### Finding the biaxial strain in the (0001) plane at which CdHgSeS (P3m1) reaches the wanted volume per atom

For CdHgSeS (P3m1), I look for the biaxial strain in the (0001) plane at which the volume per atom comes to 25.69 Å³, within 0.05 Å³, using Stillinger-Weber in LAMMPS. Keep in mind that the setup allows -3, -2, -1 and 0 % and nothing else.

At 0 %, the first run comes out at 26.37 Å³. So far the value comes out too high. I choose -2 % next because stretching a crystal usually gives it more volume, and it gives 25.69 Å³. That result is close enough to 25.69 Å³, and the search ends after two runs.